The question in this section is which of 8 crystals of space group P6_222 has a band gap of 3.0 eV, to within 0.2 eV. The band gap was calculated one candidate at a time with PBEsol in Quantum ESPRESSO 7.5. The geometries come from an earlier relaxation with PBE.

For each candidate, the known mean atomic mass is shown in the table below.

| candidate | mean atomic mass (u) |
|---|---|
| SnO2 | 50.2 |
| CO2 | 14.7 |
| WPb2 | 199.4 |
| GeO2 | 34.9 |
| TaSi2 | 79.0 |
| BeF2 | 15.7 |
| SiO2 | 20.0 |
| NbSi2 | 49.7 |

Earlier results for crystals of space group P6_222 show that those with a higher mean atomic mass mostly have a smaller band gap, and this was used to guide the choice of candidates.

1. The calculation for SnO2, the first candidate, gives 1.8 eV.
2. The result falls short of the target, so SiO2 was chosen for its lower mean atomic mass (20.0 u). It gives 5.5 eV.
3. A linear estimate based on the last two results suggests a mean atomic mass of about 40.4 u. Of the remaining crystals, GeO2 (34.9 u) lies nearest to this, and its result is 3.0 eV.

Since this is within the tolerance, the search ended here with the crystal that was being looked for, having needed three runs.